Sought: the biaxial strain in the (001) plane at which TaNi3Si3Ge (Pm) has a volume per atom of 13.20 Å³, within 0.01 Å³. Calculated with PBEsol in VASP. Calculations can be run at -0.75, 0, +0.75 and +1.5 % only.

First run at −0.75 %: 13.11 Å³. The current value is too low. It is known that stretching a crystal usually gives it more volume. The next setting is therefore +0.75 %, giving 13.29 Å³. A straight line through the last two runs reaches the target at about 0.00 %. The nearest available setting, 0 %, gives 13.20 Å³. This meets the target within the tolerance. The search ends after three runs.